# Biaxial strain in the (100) plane needed for a chosen volume per atom in MgBe3O4 (I-42m)

The aim here is to find the biaxial strain in the (100) plane at which MgBe3O4 (I-42m) has a volume per atom of 8.062 Å³, to within 0.007 Å³. The runs were done with MACE-MPA-0 in MACE. Bear in mind that we can only look at -1.5, -1, -0.5 and 0 %, since those are the settings for which runs can be done here.

The search begins at 0 %, which gives 8.192 Å³.
The value so far is too high. Since stretching a crystal usually gives it more volume, the next setting to try is −1 %, which gives 8.106 Å³.
A straight line through the last two runs reaches the target at about −1.51 %. The nearest available setting is −1.5 %, which gives 8.062 Å³.
That meets the target within the tolerance, which ends the search after three runs.